Using PBEsol in VASP 6.6.1, we looked for the biaxial strain in the (001) plane at which the Fermi velocity of VMn (CsCl type) comes to 5.44 ×10⁵ m/s, allowing a deviation of 0.03 ×10⁵ m/s. Calculations are available only at -3, -2, -1 and 0 %, so the answer is limited to these settings.

Starting at 0 %, we obtain 5.97 ×10⁵ m/s.

With the first run at an extreme setting giving too high a value, there was only one way to go, and -1 % was run next, giving 5.94 ×10⁵ m/s.

The last step helped but did not go far enough, so -3 %, further along, came next and gave 5.45 ×10⁵ m/s.

That is close enough to the target, 5.44 ×10⁵ m/s, and the search stops here after three runs.

Taken together, the runs described above are shown in the table below in the sequence in which they were done.

```
strain (%)  mean Fermi velocity (×10⁵ m/s)
0                                     5.97
-1                                    5.94
-3                                    5.45
```